**Biaxial strain in the (010) plane needed for a chosen minimum direct gap in Mg7ZnO8 (P2/m)**

For Mg7ZnO8 (P2/m), we look for the biaxial strain in the (010) plane that brings the minimum direct gap to 3.2 eV, to within 0.1 eV, using PBE calculations in Quantum ESPRESSO 7.5. Runs can be done only at -3, -1.5, 0, +1.5 and +3 %, and at no other settings.

At 0 %, the first result is 3.6 eV.

The value is too high so far. One run is not enough to tell which direction helps, so we try +1.5 % next, which gives 3.5 eV.

That moved in the right direction, though not far enough. Going on to +3 % gives 3.2 eV.

That falls within tolerance, which finishes the search in three runs.